# On the pressure required for a prescribed maximum zone-centre phonon frequency without LO shift of HgTe (zinc blende)

At which pressure does the maximum zone-centre phonon frequency without LO shift of HgTe (zinc blende) come to 120 cm⁻¹, within 2 cm⁻¹? This is determined from PBEsol calculations carried out in VASP. Runs can be performed at 0, 2, 4, 6 and 8 GPa and at no other settings.

At 0 GPa, the first calculation yields 110 cm⁻¹. The search began at an extreme of the available settings. The value obtained there was too low, which leaves only settings on one side. Of these, 2 GPa is taken next and gives 121 cm⁻¹. The result is within the tolerance, so the search is complete after two runs.